Which of 10 crystals of three elements has an effective hole mass of 3.041 mₑ, within 0.100 mₑ? The effective hole mass is calculated with PBE+D3(BJ) in VASP, one candidate at a time. Values of the band gap are available for all candidates from earlier calculations. They are set out in the following table.

| candidate | band gap (eV) |
|---|---|
| Ga8TeSe7 (P3m1) | 0.53 |
| Ga4Se3S (R3m) | 0.92 |
| ZrSn3S8 (P-3m1) | 0.53 |
| TiPb9O11 (P4) | 1.72 |
| AlAgCl4 (C2/m) | 2.95 |
| HfSnS4 (P-3m1) | 0.91 |
| AsPO4 (Pnma) | 4.62 |
| Sc2I3Br3 (R3) | 2.04 |
| TaBiC2 (R3m) | 0.76 |
| AlCuI4 (C2/m) | 0.45 |

Earlier results for crystals of three elements show that a larger band gap mostly goes with a larger effective hole mass. This is used to guide the choice of candidates.

The search is begun with Sc2I3Br3, for which 0.682 mₑ is obtained.

Too low a value calls for a larger band gap, and AsPO4, with 4.62 eV, is calculated next, yielding 3.277 mₑ.

The value exceeds the target. Next, AlAgCl4 is chosen for its smaller band gap (2.95 eV), and 3.056 mₑ is obtained.

The search is ended here, since this crystal is the one sought. It was found after three runs.